## Locating the biaxial strain in the (001) plane at which LaYCo4P4 (C2/m) reaches a target strain normal to the plane

Calculations with SevenNet-0 in SevenNet determine at which biaxial strain in the (001) plane the strain normal to the plane of LaYCo4P4 (C2/m) comes to 0.7 % within 0.2 %. The available settings are limited to -2, -1, +1 and +2 %.

We start at +1 % and obtain -0.8 %.

So far the result is too low. From physics, a crystal that is stretched in a plane usually gets thinner across it. This points to -1 %, and the run gives 0.8 %.

This value is within the tolerance, which ends the search.